A crystal with the wanted longitudinal speed of sound among crystals of two elements

Target: a longitudinal speed of sound of 3.81 km/s, within 0.10 km/s, among 11 crystals of two elements. Each candidate is calculated separately with PBE+D3(BJ) in the unnamed code.

Here is the mean nearest-neighbour distance for each candidate, taken from earlier calculations.

```
candidate,structure,mean nearest-neighbour distance (Å)
ZnO,zinc blende,1.9849
PtTe2,CdI2 type,2.7067
Si3As4,P-43m,2.3969
HgSe,wurtzite,2.6721
InSe,rock salt,2.9195
ZrTe2,Pa-3,2.9024
PtSn2,P-3m1,2.7146
TaSe2,Pa-3,2.5961
PtSe2,Pa-3,2.5412
TeSe3,P3_121,2.5089
ZnO,wurtzite,1.9841
```

The choice leans on earlier results for crystals of two elements, where a larger mean nearest-neighbour distance has mostly meant a lower longitudinal speed of sound.

First candidate: Si3As4. Its longitudinal speed of sound comes out at 5.30 km/s. The result is above the target, so the next candidate should have a larger mean nearest-neighbour distance. ZrTe2 has 2.9024 Å and comes out at 3.83 km/s. This result fits, so this crystal is the answer and the search ends.